# Screening crystals that contain gallium for a set band gap

We have 11 crystals that contain gallium and want one with a band gap of 4.8 eV, give or take 0.2 eV. Each candidate gets its own PBE0@PBE calculation in GPAW. Before these calculations, PBE relaxes the crystal structures.

The following table gives the known mean atomic mass of each candidate.

| candidate | mean atomic mass (u) |
|---|---|
| Al4GaAs2P3 (Imm2) | 42.0 |
| LaGaO3 (P6_3/mmc) | 51.3 |
| AlGa2P3 (Imm2) | 43.2 |
| YAlGa4N6 (P3m1) | 39.9 |
| AlGaF6 (R-3) | 26.3 |
| Al2GaBN4 (Aem2) | 23.8 |
| GaAgTe2 (I-42d) | 108.2 |
| GaAlP2 (Cm) | 39.7 |
| YAl2GaO6 (R32) | 30.9 |
| GaInAsP (Pmn2_1) | 72.6 |
| AlGaO3 (Cm) | 28.9 |

For crystals that contain gallium, earlier results link the two properties in opposite directions: where the mean atomic mass is higher, the band gap is mostly smaller. That pattern steers the search.

For GaInAsP, the first candidate, the calculation returns 1.6 eV. The result falls short. The next candidate, GaAlP2, has a lower mean atomic mass of 39.7 u and yields 3.0 eV. Too low. We turn to Al2GaBN4, whose mean atomic mass is lower at 23.8 u, and obtain 4.9 eV. With 4.9 eV, Al2GaBN4 hits the target of 4.8 eV. The search takes three runs.